Task: find the share of I replaced by Br at which the electron affinity of GeI2 (single layer) reaches 4.156 eV, within 0.020 eV. Calculations with PBEsol in GPAW answer this. The available settings are 0, 50, 75 and 100 %, and nothing in between can be run.

The first run, at 0 %, gives 3.738 eV. Already at an end of the range, the first run gave a value that is too low. That leaves settings on one side only. Next is 75 %, which gives 4.094 eV. Going the same way, the search continues at 100 %. Result: 4.152 eV. That is within the tolerance of the target, so the search ends.